**A target minimum direct gap among crystals of four elements**

Among 12 crystals of four elements, we looked for one with a minimum direct gap of 1.294 eV, allowing 0.100 eV, and evaluated the candidates one by one with PBE in GPAW. The volume per atom of every candidate is available from earlier calculations and is collected here.

```
candidate   structure  volume per atom (Å³)
Y2Al5BN8         P3m1                  11.9
ScHf2TaO8         I-4                  11.2
KSbN2O8           R-3                  12.3
MgHfSi2O7          C2                  11.9
Sc2AlGaO6          R3                  10.6
MoSnPbO6         P312                  14.9
Cs3KAg2As2         Pm                  36.8
GaHgS2Cl         P2/m                  25.1
Cs2LiSbBr6       Amm2                  38.0
HfIn2GeO7          Cm                  14.6
ScZn2Se3F       P-6m2                  17.9
BaSrHf2O6       I-42m                  14.5
```

Earlier results for crystals of four elements show that those with a larger volume per atom mostly have a smaller minimum direct gap, which guides the choice among these candidates.

For KSbN2O8, the first candidate, the minimum direct gap is 2.401 eV. Since the result is too high, we chose ScZn2Se3F, whose volume per atom is larger at 17.9 Å³, and obtained 1.250 eV. This lies within the tolerance around the target of 1.294 eV, so this crystal is the one sought, found after two runs.